## Matching a prescribed Sommerfeld coefficient within a set of crystals that contain titanium

Using w2dynamics 1.1.5 on the bands of Quantum ESPRESSO 7.5 with PBEsol+DMFT, Sommerfeld coefficient is calculated candidate by candidate to find which of 11 crystals that contain titanium reaches 1.392 mJ/(K²·mol of atoms) within 0.100 mJ/(K²·mol of atoms). Prior to these calculations, the geometries were relaxed using r2SCAN. The DMFT results are for the paramagnetic state at 600 K. For each candidate, the maximum instantaneous d-shell moment from earlier calculations is shown below.

```
candidate    structure  max. instantaneous moment of a d shell (μB)
TiTa3Si2          Fmm2                                        1.609
TiAl3           I4/mmm                                        1.669
Sc7Ti            P-6m2                                        1.780
ZrHfTiN3          P3m1                                        1.431
Sc2TiN3          P-3m1                                        1.370
TiCuW           P4/nmm                                        1.619
TiN        zinc blende                                        1.405
TiGe              Pnma                                        1.642
Ti3Ga       Cu3Au type                                        1.672
TiPd              Pmma                                        1.677
TiTa2W         Heusler                                        1.643
```

For crystals that contain titanium, earlier results show that a larger maximum instantaneous d-shell moment mostly goes with a larger Sommerfeld coefficient. This trend guides the choice of the next candidate. For TiN, the first candidate, the calculated Sommerfeld coefficient is 1.159 mJ/(K²·mol of atoms). A larger maximum instantaneous d-shell moment is needed, and ZrHfTiN3 (1.431 μB) is calculated next, returning 0.938 mJ/(K²·mol of atoms). This departure for ZrHfTiN3 shows that maximum instantaneous d-shell moment does not fully determine the outcome. We continue with the remaining candidates. Since the value is too low, TiCuW is tried next, having a larger maximum instantaneous d-shell moment of 1.619 μB. It yields 1.412 mJ/(K²·mol of atoms). Matching the target of 1.392 mJ/(K²·mol of atoms), this crystal is the one sought, found after three runs.